One at a time, candidates from 9 crystals that contain antimony are calculated with PBE in CP2K 2026.2 until one shows a minimum direct gap of 0.34 eV, within 0.05 eV. Before these calculations, the structures were relaxed with PBEsol.

The mean atomic mass of each candidate is already known and is listed below.

```
candidate       structure  mean atomic mass (u)
Al4InSb2As3           R3m                 69.10
Li5SbO              F-43m                 24.64
Li2TaSbO6             R-3                 41.26
Bi2Sb2Te5Se            Cm                137.85
VFeSb        half-Heusler                 76.18
InAlSb2               R3m                 96.33
Li2Co3SbO8           R-3m                 31.46
B3SbAs2              P3m1                 50.67
Al6Sb3As2P           P3m1                 59.00
```

Among crystals that contain antimony, a higher mean atomic mass has mostly gone together with a smaller minimum direct gap in earlier results, and the choice of candidates follows this trend. For Li2TaSbO6, the first candidate, the calculated minimum direct gap is 3.39 eV. Too high a result calls for a higher mean atomic mass. The choice falls on Bi2Sb2Te5Se, whose mean atomic mass is 137.85 u, and it gives 0.15 eV. Since the value is too low, InAlSb2 is chosen next for its lower mean atomic mass of 96.33 u. It yields 0.47 eV. Taken together, the results and the rule that guided the search place the wanted crystal at a mean atomic mass between 96.33 u and 137.85 u. None of the candidates not yet computed falls in this interval, so the search ends without a match. The closest result is that of InAlSb2, at 0.47 eV.